For Al5As3P2 (I-4m2) I look for the strain along [100] under uniaxial stress that brings the mean nearest-neighbour distance to 2.392 Å, give or take 0.001 Å, using GFN1-xTB in tblite 0.8.0. Runs are possible at -2, -1, 0, +1 and +2 % only, so I have to work with those points.

The first setting I try is 0 %. Result: 2.395 Å. Stretching a crystal usually moves its atoms apart. With the current value too high, that points me to -1 %, and the run there gives 2.390 Å. No setting reaches 2.392 Å within the tolerance. The neighbouring settings -1 % and 0 % give results on either side of it, but neither is close enough. The closest is -1 %, at 2.390 Å. A straight line between the two results reaches 2.392 Å at about -0.6 %.